For Al3GaIn2P2N4 (P1), the band gap depends on biaxial strain in the (001) plane. The aim is a value of 2.299 eV, within 0.030 eV. The calculations are done with GLLB-SC in GPAW 26.7.0. Before these calculations, the structures were relaxed. The method for that step was PBE. The settings at which a calculation may be performed are restricted to 0, +1.2, +2.4 and +3.6 %.

The first run is at +2.4 %. It gives 2.156 eV.

This is too low. One run does not show which way to go. So the second run is at 0 %. It gives 2.431 eV.

Draw a straight line through the last two results. It meets the target near +1.2 %. The closest setting is +1.2 %, which gives 2.319 eV.

This result is within the tolerance. In total the search used three runs.